Among 10 films with (110) faces that contain sulfur, the goal is an electron affinity of 5.447 eV, within 0.100 eV. Candidates are calculated individually with r2SCAN using VASP. Before these calculations, the structures had been relaxed with a different method, PBEsol.

The table below lists the band gap of each candidate, as known from earlier calculations.

| candidate | crystal structure | film | band gap (eV) |
|---|---|---|---|
| ZnS(110) | zinc blende | 9.5 Å | 3.002 |
| TiSnS4(110) | Imma | 7.5 Å | 0.840 |
| Si3SO5(110) | – | 11 Å, S at the surface | 3.530 |
| KHS(110) | P2_1/m | 9.5 Å | 3.872 |
| MgS(110) | rock salt | 20.1 Å | 2.335 |
| CaSO4(110) | F-43m | 6.0 Å | 5.935 |
| Zn2SO(110) | P4/mmm | 9.5 Å | 1.072 |
| CdS(110) | zinc blende | 12.4 Å | 1.971 |
| HfSnS4(110) | Imma | 10.2 Å | 1.405 |
| Pb2SeS(110) | P4/mmm | 12.0 Å | 1.339 |

Earlier results for films with (110) faces that contain sulfur suggest that a larger band gap usually goes with a smaller electron affinity, and we use that to guide the choice.

Starting with HfSnS4(110), the calculated electron affinity is 5.050 eV.

That falls short, so the next candidate is Zn2SO(110), with a smaller band gap of 1.072 eV. Its result is 4.546 eV.

Zn2SO(110) does not follow the rule of thumb: its result is further from the target. So other factors besides the band gap play a role. Since the result is too low, I moved to a crystal with a smaller band gap, namely TiSnS4(110) (0.840 eV), which gives 5.470 eV.

So this is the one, and the search ends after three runs.